Matching a required maximum gap near the Fermi level among cadmium-doped crystals

Goal: a maximum gap near the Fermi level of 4.890 eV, within 0.200 eV, among 15 cadmium-doped crystals. Candidates are run singly with r2SCAN in the unnamed plane-wave code.

The candidates and their distances to the site's neighbours, from earlier calculations:

| candidate | crystal structure | defect | mean distance to neighbours (Å) |
|---|---|---|---|
| AuPS4 | I-4 | Cd-doped, cell of 24 atoms | 2.5579 |
| Y2ZnNiO6 | R-3 | Cd-doped, cell of 40 atoms | 2.2102 |
| GaIn3SbP3 | R3m | Cd-doped, cell of 32 atoms | 2.6260 |
| Cu2HgGeS4 | Pmn2_1 | Cd-doped, cell of 32 atoms | 2.5517 |
| AlGa2P3 | P3m1 | Cd-doped, cell of 36 atoms | 2.5111 |
| In2Ag2Se3S | C2 | Cd-doped, cell of 32 atoms | 2.6136 |
| Sc3In2N5 | R-3m | Cd-doped, cell of 30 atoms | 2.3959 |
| Al2O3 | C2/m | Cd-doped, cell of 40 atoms | 2.0556 |
| Y2O3 | P-3m1 | Cd-doped, cell of 45 atoms | 2.5302 |
| ZnGeO3 | Pnma | Cd-doped, cell of 40 atoms | 2.2027 |
| Zn3Hg2Se5 | R3m | Cd-doped, cell of 30 atoms | 2.6512 |
| BP | zinc blende | Cd-doped, cell of 54 atoms | 2.3020 |
| ScBiSb2Se6 | – | Cd-doped, sheet, cell of 40 atoms | 3.1281 |
| NaSrIn3P4 | P-43m | Cd-doped, cell of 36 atoms | 2.5394 |
| MgGaInO4 | R3m | Cd-doped, cell of 28 atoms | 2.2660 |

Earlier results for cadmium-doped crystals mostly pair a larger distance to the site's neighbours with a smaller maximum gap near the Fermi level. The next candidate is chosen on that basis. First run: Cd-doped GaIn3SbP3, giving 0.416 eV. Cd-doped Al2O3 follows, chosen for its smaller distance to the site's neighbours of 2.0556 Å. Result: 4.871 eV. Search complete: Cd-doped Al2O3, with 4.871 eV, after two runs.